## A search among films that contain iodine for a wanted value of surface energy

To find a surface energy of 0.09 J/m², within 0.02 J/m², among 17 films that contain iodine, I ran PBEsol calculations in VASP for one candidate after another. The mean nearest-neighbour distance of each candidate is known from earlier calculations and is listed below.

```
candidate        crystal structure    film  mean nearest-neighbour distance (Å)
BaSrI2F2(11-20)               R-3m   6.4 Å                               2.8322
CoNiSbI(11-20)                P3m1   3.9 Å                               2.4818
Zn2PI(11-20)                   R3m   6.0 Å                               2.3496
Rb3I2Br(110)                P4/mmm   9.1 Å                               3.5931
Cd2P3I(001)                   C2/c   3.7 Å                               2.4279
RbPbI3(010)                   Pnma   4.7 Å                               3.1063
CsTlICl(110)                  P4mm   6.8 Å                               3.0714
Cu2IN(100)                      C2   4.7 Å                               1.9248
Cd2AsI(11-20)                  R3m   9.0 Å                               2.6340
SbTe2I(001)                   Pmma   5.7 Å                               2.9707
AgI(110)                 rock salt  12.7 Å                               2.8772
Cs2SnI4Br2(110)               Imm2  13.2 Å                               2.9927
Au4IN(100)                   I-4m2  14.4 Å                               2.1883
CaI2(001)                     Pnnm  13.7 Å                               3.0252
KI(001)                  rock salt  14.0 Å                               3.4855
ScCu2IN2(11-20)              P-6m2   8.1 Å                               2.0804
LiI(110)                 rock salt  10.5 Å                               2.8335
```

The choice of the next candidate is guided by earlier results for films that contain iodine, in which a larger mean nearest-neighbour distance mostly coincided with a lower surface energy. Starting with AgI(110), the result is 0.28 J/m². That is too high, so the next candidate should have a larger mean nearest-neighbour distance: KI(001), at 3.4855 Å. It gave 0.10 J/m². This is the crystal in question, and the search ends after two runs.